The aim was to find the strain along [001] under uniaxial stress at which MgZnCd2Te4 (Cm) has a transverse strain of 0.365 %, to within 0.040 %, using MACE-MPA-0+D3(BJ) calculations in MACE. Calculations are available only at -1, -0.5, +0.5 and +1 %, so the answer is limited to these settings.

Starting at +1 %, we obtain -0.356 %. The value so far is too low, and since a crystal that is stretched in one direction usually shrinks across it, the next run moved to +0.5 %, which gave -0.178 %. The last two runs, joined by a straight line, suggest roughly -1.03 %, and the nearest setting we could use, -1 %, yields 0.364 %. This is within the tolerance, which ends the search after three runs.